The question is which pressure gives Ge2SeS (Pmn2_1) a volume per atom of 22.5 Å³, to within 0.1 Å³, and it is answered by rVV10 calculations in the unnamed plane-wave code. Calculations are available only at 0, 1.5, 3 and 4.5 GPa, so the answer has to be chosen from among these settings.

At 0 GPa, the first run gives a value of 23.6 Å³.

The result up to now is too high. It is known that pressure lowers the volume per atom, so the setting should be changed in that sense, and we therefore try 1.5 GPa, obtaining 22.5 Å³.

This meets the target of 22.5 Å³ within the tolerance, which ends the search.